Goal: find, among 12 films that contain tellurium, a crystal whose electron affinity is within 0.050 eV of 3.566 eV. The electron affinity of each candidate is calculated separately with PBE in the unnamed code.

Earlier calculations give the band gap of each candidate, listed below.

| candidate | crystal structure | film | band gap (eV) |
|---|---|---|---|
| Hg3TeS2(11-20) | P3m1 | 6.6 Å | 0.803 |
| Zn4Te2SeS(010) | Cm | 6.3 Å | 1.912 |
| Sn4PbTe4Se(110) | I4mm | 6.4 Å | 0.574 |
| Zn3Cd3TeSe3S2(10-10) | P31m | 12.6 Å | 1.520 |
| HgZnTe2(11-20) | R3m | 4.5 Å | 1.640 |
| SnPb3Te3Se(110) | P4/mmm | 16.1 Å | 0.188 |
| ZrGeTe4(110) | Cmc2_1 | 3.9 Å | 1.200 |
| Ga2TeS2(100) | I4_1md | 7.2 Å | 1.998 |
| Pb6Te2SeS3(110) | P2/m | 7.6 Å | 0.758 |
| Zn2Hg2TeSe2S(11-20) | R3m | 8.6 Å | 1.048 |
| CdHgTeS(11-20) | P3m1 | 4.5 Å | 1.786 |
| Be3CdTe2S2(11-20) | R3m | 3.9 Å | 2.645 |

For films that contain tellurium, earlier results indicate that the electron affinity is mostly smaller where the band gap is larger. The choice of candidates follows this trend.

For Hg3TeS2(11-20), the first candidate, the electron affinity comes out at 4.594 eV. That is too high, so a crystal with a larger band gap comes next: Be3CdTe2S2(11-20), with a band gap of 2.645 eV. It gives 3.294 eV. A straight line through the last two results puts the target at a band gap of about 2.260 eV. Of the remaining crystals, Ga2TeS2(100) comes nearest (1.998 eV) and gives 3.286 eV. The result for Ga2TeS2(100) departs from the expected trend, which shows that the band gap is only a rough guide. The search proceeds. To bring the value up, HgZnTe2(11-20) is chosen for its smaller band gap of 1.640 eV. It yields 3.626 eV. Joining the last two results by a straight line gives a band gap of roughly 1.703 eV. Among those left, CdHgTeS(11-20) is nearest at 1.786 eV. It yields 3.824 eV. Contrary to the rule of thumb, CdHgTeS(11-20) lies further from the target than the previous candidate. The band gap evidently does not decide the outcome alone, and the search goes on. To bring the value down, Zn4Te2SeS(010) is chosen for its larger band gap of 1.912 eV. It yields 3.595 eV. Zn4Te2SeS(010) meets the target with 3.595 eV, after six runs.